To find a density of states near the Fermi level of 1.25 states/eV per atom within 0.06 states/eV per atom among 16 films that contain lanthanum, we calculated the candidates one at a time with PBEsol in the unnamed plane-wave code. From earlier calculations, the candidates have the following values of mean nearest-neighbour distance:

| candidate | crystal structure | film | mean nearest-neighbour distance (Å) |
|---|---|---|---|
| La3Sc(100) | Imm2 | 5.4 Å | 3.305 |
| LaRhSi3(100) | I4mm | 12.7 Å | 2.505 |
| La2Ni2Sn(100) | P4/mbm | 3.7 Å | 2.502 |
| SrLa(11-20) | WC type | 7.7 Å | 3.535 |
| LaYFe2Si2(100) | – | 8 Å, Y at the surface | 2.396 |
| LaFeSi(100) | P4/nmm | 4.0 Å | 2.379 |
| LaMg2Zn2(100) | I4/mmm | 8.6 Å | 2.717 |
| LaSi2(100) | I4_1/amd | 6.4 Å | 2.584 |
| LaAgSb2(100) | P4/nmm | 6.6 Å | 2.941 |
| LaCeAl6(111) | – | 10 Å, La at the surface | 2.869 |
| Th3LaZn2(110) | Fmm2 | 9.7 Å | 2.956 |
| LaSe(110) | rock salt | 12.8 Å | 2.959 |
| La2Al2GaAs(010) | Imm2 | 8.7 Å | 2.682 |
| La3Sc2Pt10Si5Ge5(010) | – | 11 Å, Sc at the surface | 2.537 |
| Th8La2Al5(101) | – | 11 Å, La at the surface | 3.033 |
| La2GaIn(110) | P4/mmm | 8.0 Å | 3.190 |

Since earlier results for films that contain lanthanum show a larger mean nearest-neighbour distance mostly going with a higher density of states near the Fermi level, the search follows that pattern when choosing candidates.

The first candidate is LaAgSb2(100), with a density of states near the Fermi level of 0.57 states/eV per atom. Too low. We move to a larger mean nearest-neighbour distance and try SrLa(11-20) (3.535 Å), which gives 1.88 states/eV per atom. A linear estimate from the last two results points to a mean nearest-neighbour distance of about 3.249 Å. The closest remaining candidate is La3Sc(100), at 3.305 Å, and it gives 1.89 states/eV per atom. La3Sc(100) didn't behave as the rule of thumb suggests, and the result drifted from the target. Other factors besides the mean nearest-neighbour distance matter here, and we keep going. Since that is too high, we pick Th3LaZn2(110), whose mean nearest-neighbour distance is smaller at 2.956 Å. Its result is 1.21 states/eV per atom. That matches the target of 1.25 states/eV per atom, so the search ends here.